### Selecting from films that contain lithium by their electron affinities

Among 12 films that contain lithium, we look for one whose electron affinity comes to 3.273 eV, allowing 0.100 eV. The electron affinity is obtained with HSE06@PBE in GPAW 26.7.0, candidate by candidate. Before these calculations, all structures were relaxed with PBE. Earlier calculations give the band gap of each candidate, as listed in the following table.

```
candidate          crystal structure                    film  band gap (eV)
LiNbS3(11-20)                    R3c                   9.5 Å           2.34
LiInTe2(110)                   I-42d                   6.9 Å           2.38
Li3Al2GaO6(10-10)               P31m                   9.3 Å           3.70
Li3Be5Ag2As5(100)                  –  9 Å, Ag at the surface           1.04
LiCl(110)                  rock salt                   9.1 Å           6.27
Li2Te(111)              antifluorite                  11.3 Å           3.52
Na2LiGaAs2(110)                 Cmce                   4.6 Å           1.41
KLi2PS4(100)                   I-42m                  16.3 Å           3.48
Li3PS4(100)                    I-42m                   5.6 Å           3.81
NaLiC2(100)                     Imm2                   8.1 Å           4.83
LiPN2(110)                     I-42d                   4.8 Å           4.29
Li3AgBrCl3(100)                 I4mm                  12.9 Å           4.07
```

In the search that follows, one guide is the trend seen earlier for films that contain lithium: where the band gap is larger, the electron affinity is mostly smaller. We begin with LiNbS3(11-20), which gives 4.646 eV. The result lies above the target. The next candidate therefore has a larger band gap, namely LiPN2(110) at 4.29 eV, and gives 2.331 eV. Being too low, the value points to a smaller band gap. Accordingly, KLi2PS4(100) (3.48 eV) is calculated next, giving 3.058 eV. Below the target as it is, this result calls for a crystal with a smaller band gap. The choice falls on LiInTe2(110), with 2.38 eV, which gives 3.584 eV. No further candidate remains whose band gap lies between 2.38 eV and 3.48 eV, the range in which the results so far and the rule of the search locate a crystal with 3.273 eV. The best approach to it was made by KLi2PS4(100), at 3.058 eV, and the search is concluded.